I looked for the pressure at which the maximum atomic spin moment of MnPtSn (half-Heusler) hits 3.461 μB (tolerance 0.010 μB), using PBE in VASP 6.6.1. Runs are only available at 0, 3, 6 and 12 GPa.

First run at 0 GPa, result 3.733 μB. The value from the first run, at the edge of the available settings, is too high. That leaves one direction only, and 6 GPa gives 3.592 μB. The last two runs, joined by a straight line, put the target near 11.6 GPa. The closest available, 12 GPa, gives 3.460 μB. Close enough to 3.461 μB, so that ends the search after three runs.